To find the share of As replaced by Sb that gives Ga2InAs2P (Imm2) a density of 5.230 g/cm³ (within 0.010 g/cm³), I ran CP2K with LDA at several settings. The calculations can only be done at 0, 25, 50, 75 and 100 %, so those are the values to pick from.

I began with a run at 25 %. It came out at 5.312 g/cm³. The value was too high. With one point I didn't know the direction, so I tried 50 %. That gave 5.384 g/cm³.

The value moved away from the target, so I turned around. A run at 0 % gave 5.231 g/cm³. This lies within the tolerance of the target. The search took three runs.